The strain along [0001] under uniaxial stress at which Sb (R-3m) reaches a target volume per atom

We determine the strain along [0001] under uniaxial stress at which Sb (R-3m) has a volume per atom of 31.89 Å³. The tolerance is 0.02 Å³. Calculations use PET-OMat-S as implemented in UPET. Calculations are available only at -0.75, 0, +0.75 and +1.5 %.

The initial setting is 0 %. It yields 32.02 Å³.

The result to date is too high. The next step follows from the fact that stretching a crystal usually gives it more volume. Setting -0.75 % gives 31.90 Å³. The target, 31.89 Å³, is thus met within the tolerance. In total the search took two runs.